**Looking through crystals that contain cadmium for the target formation energy**

Goal: find which of 10 crystals that contain cadmium has a formation energy of -0.34 eV/atom, within 0.03 eV/atom. We calculate the formation energy one candidate at a time with PET-OMAD-S+D3(BJ) in UPET. Known beforehand for all candidates, the mean atomic mass is:

| candidate | structure | mean atomic mass (u) |
|---|---|---|
| CdCl2 | fluorite | 61.10 |
| CdAu2SiTe4 | I-42m | 130.60 |
| Cd3Te2S | P3m1 | 104.08 |
| ZnCdSe2 | Cm | 83.93 |
| Mg2Cd2Te3Se | Fmm2 | 91.90 |
| Zn2CdHg2Te5 | Imm2 | 128.23 |
| Mg3Zn4CdS8 | Pm | 43.96 |
| CdS | wurtzite | 72.23 |
| LiInCd2Se4 | I-42m | 82.81 |
| Mg2CdCl6 | C2/m | 41.52 |

Among crystals that contain cadmium, a higher mean atomic mass mostly goes with a higher formation energy, according to earlier results. The search uses this to pick candidates.

1. We start with CdS and get -0.66 eV/atom.
2. That is too low, so we move to a crystal with a higher mean atomic mass: Mg2Cd2Te3Se, at 91.90 u. It gives -0.58 eV/atom.
3. Since the value is too low, we try Cd3Te2S, which has a higher mean atomic mass (104.08 u). Result: -0.36 eV/atom.

This crystal is the one the search looks for, so it stops here.